Among 10 crystals of space group R-3m that contain hydrogen, we want one whose density is 7.3 g/cm³, within 0.3 g/cm³. The density comes from r2SCAN calculations in the unnamed plane-wave code, one crystal at a time.

The mean atomic mass of each candidate is already known. It is listed below.

```
candidate	mean atomic mass (u)
ZrHfH4	46
BaHfH6	40
LaY2H6F3	32
ZrHf2SnH8	48
Na2HCl	21
HfSnH4	50
Ag2HCl	63
La2YH6F3	36
Li2HCl	13
HfPbH6	49
```

Among crystals of space group R-3m that contain hydrogen, the density is mostly higher where the mean atomic mass is higher. This is known from earlier results. We choose candidates with it in mind.

For HfPbH6, the first candidate, the density is 9.0 g/cm³. The result is too high. Next comes a crystal with a lower mean atomic mass. We take BaHfH6 (40 u) and get 7.3 g/cm³. This matches the target of 7.3 g/cm³. The search ends here.